Take TiSi (Cmmm). We change its biaxial strain in the (010) plane until the Fermi velocity is 4.663 ×10⁵ m/s, within 0.010 ×10⁵ m/s. The calculations are r2SCAN, done in VASP. The catch is that runs exist for -1.6, -0.8, 0, +0.8 and +1.6 % and for nothing in between.

Start with +1.6 %. The value comes out at 4.764 ×10⁵ m/s.

With the extreme setting yielding an excessive value in the first run, the remaining candidates all lie on a single side. The subsequent calculation at 0 % returns 4.607 ×10⁵ m/s.

Use the last two points for a linear estimate. That gives about +0.57 %. The available setting nearest to it is +0.8 %, with 4.666 ×10⁵ m/s.

That is close enough to the target. The search took three runs.

Below is the full list of runs. Each row is one run, in the order it was made.

```
strain (%)  mean Fermi velocity (×10⁵ m/s)
1.6                                  4.764
0                                    4.607
0.8                                  4.666
```